The thickness of a film with (001) faces is sought at which the electron affinity of AgBr (rock salt) comes to 4.611 eV, to within 0.008 eV. Runs use PBE with GPAW 26.7.0. The answer is limited to the computed settings, which are 5.8, 8.8, 11.7 and 14.6 Å.

The search begins at 14.6 Å with a result of 4.629 eV. Because the first run, at the end of the range, gave too high a value, all remaining candidates lie on one side. The next is 8.8 Å, with a result of 4.575 eV. The results at 8.8 Å and 14.6 Å enclose the target, so the search continues at 11.7 Å, with 4.609 eV. The result meets the target of 4.611 eV within the tolerance. The search is complete.

The table below gives every run in the order it was made.

```
thickness (Å),electron affinity (eV)
14.6,4.629
8.8,4.575
11.7,4.609
```